Exercise: at which biaxial strain in the (001) plane does the effective hole mass of SiSe2 (Ibam) reach 1.356 mₑ, within 0.010 mₑ? We answer this with calculations using r2SCAN+D3(BJ) in VASP 6.6.1. A calculation is possible at -1.5, -0.75, 0, +0.75 and +1.5 %, but at no other setting.

The first setting is -1.5 %. The value there is 1.200 mₑ. Step 2. The value from the first run is too low. That run used an end setting, so all remaining settings lie on one side of it. We take 0 % next. The result is 1.301 mₑ.

A straight line through the last two runs reaches the target at about +0.82 %. The nearest setting available is +0.75 %. It gives 1.351 mₑ. This is within the tolerance, so the search ends.